Finding the biaxial strain in the (001) plane that gives Si (diamond) the wanted volume per atom

For Si (diamond), the volume per atom should come to 19.14 Å³, within 0.04 Å³, and the task is to find the biaxial strain in the (001) plane that does this. Calculations are made with PBEsol in Quantum ESPRESSO. The setup allows runs at -3.6, -2.4, -1.2 and 0 %, with no settings in between or beyond these.

I start at 0 %, which gives 20.04 Å³. So far the result is too high. It is known that stretching a crystal usually gives it more volume. That points to -2.4 % as the next setting, and it gives 19.45 Å³. A linear estimate from the last two points puts the target near -3.7 %. I run at -3.6 %, the closest setting, and get 19.15 Å³. The run at -3.6 %, with 19.15 Å³, meets the target. Three runs were needed.